Target: density of In2PCl (P-6m2) equal to 4.8 g/cm³ within 0.1 g/cm³, varying pressure. Method rev-vdW-DF2, code VASP. The setting can only take the values 0, 2, 4, 6 and 8 GPa.

Starting at 8 GPa gives 5.8 g/cm³.

The last value is too high, and pressure raises the density. The next setting is therefore 6 GPa, with a result of 4.8 g/cm³.

This meets the target within the tolerance. Total: two runs.